We look for the strain along [1-100] under uniaxial stress that brings the volume per atom of GeSeS (P3m1) to 20.69 Å³ (tolerance 0.01 Å³), calculating with PBE+D3(BJ) in GPAW 26.7.0. Only the settings -0.5, 0, +0.5 and +1 % are available for runs.

At +0.5 %, the calculation gives 20.73 Å³.

The current result is too high, and stretching a crystal usually gives it more volume. The search therefore moves to 0 % and obtains 20.69 Å³. This is within the tolerance, so the search ends.